## Matching a target volume per atom within a set of crystals of space group P6_3/mmc that contain copper

We want to find, among 10 crystals of space group P6_3/mmc that contain copper, one whose volume per atom is 13.60 Å³ to within 0.50 Å³. Each candidate is calculated in turn with PBE in the unnamed code.

Below, each candidate is shown with its mean atomic mass, known beforehand.

| candidate | mean atomic mass (u) |
|---|---|
| NiCu4 | 62.6 |
| Ni4Cu | 59.7 |
| ZnCu | 64.5 |
| Cu | 63.5 |
| Al4Cu | 34.3 |
| Cu4Sn | 74.6 |
| In3Cu | 102.0 |
| Ni2Cu | 60.3 |
| TlCu3 | 98.8 |
| CuSb3 | 107.2 |

Since earlier results for crystals of space group P6_3/mmc that contain copper show that those with a higher mean atomic mass mostly have a larger volume per atom, we let the mean atomic mass guide which candidate comes next. Starting with In3Cu, the volume per atom is 23.71 Å³. That is too high, so a crystal with a lower mean atomic mass is next: Ni4Cu, whose mean atomic mass is 59.7 u. It gives 11.09 Å³. A straight line through the last two results puts the target at a mean atomic mass of about 68.1 u. Of the remaining candidates, ZnCu comes nearest with 64.5 u, and it gives 13.70 Å³. Since the result agrees with the target value, 13.60 Å³, within the tolerance, this is the crystal we wanted.